Using rev-vdW-DF2 in VASP, we calculate the mean nearest-neighbour distance of Zr2HfSe3S3 (P3m1) at several settings of the strain along [11-20] under uniaxial stress, looking for the one that gives 2.5850 Å within 0.0010 Å. Runs are available at -4.5, -3, -1.5 and 0 % and at no other settings.

Our starting point is -1.5 %, which gives 2.5929 Å. The result is too high, and stretching a crystal usually moves its atoms apart. Following that, we choose -4.5 % for the next run and obtain 2.5786 Å. The straight line through our last two points crosses the target near -3.2 %. Running at -3 %, the closest setting, gives 2.5853 Å. This result is close enough to the target, so the search stops after three runs.

To close this part, the following table gathers all the runs in the order they were carried out.

```
strain (%)  mean nearest-neighbour distance (Å)
-1.5                                     2.5929
-4.5                                     2.5786
-3                                       2.5853
```